At what pressure does the lattice parameter c of HfTiVN3 (P3m1) reach 7.1869 Å, to within 0.0100 Å? This question is addressed here by calculations with PET-MAD-S 1.6 in UPET. The set of settings at which calculations were possible is limited to 0, 4, 8 and 16 GPa.

The starting point is 16 GPa, for which the calculation returns 7.1521 Å.
Given that the present result is too low, and given that pressure usually shortens the lattice parameters, the appropriate next setting is 4 GPa. It gives 7.2405 Å.
The last two results, joined by a straight line, indicate a setting of about 11.3 GPa. The next run uses the closest available value, 8 GPa, and gives 7.2085 Å.
The search ends without a suitable setting. Although 7.1869 Å lies between the results for 8 GPa and 16 GPa, which are adjacent among the available settings, both fall outside the tolerance. Of these, 8 GPa comes closest, giving 7.2085 Å, and a straight line between the two results would reach the target near 11.1 GPa.